We look for the biaxial strain in the plane normal to [001] at which Ru (hcp) has a volume per atom of 13.50 Å³, within 0.04 Å³, using PBE in the unnamed code. Keep in mind that runs can be done only at -2.48, -1.39, -0.47, -0.36, 0 and +1.24 %.

Starting at +1.24 %, we get 14.02 Å³. So far the result is too high, and stretching a crystal usually gives it more volume. That points to 0 % as the next setting. It gives 13.77 Å³. From the last two runs, a linear estimate places the target at about -1.34 %. At -1.39 %, the nearest available setting, we obtain 13.49 Å³. That is close enough to the target of 13.50 Å³, and the search stops.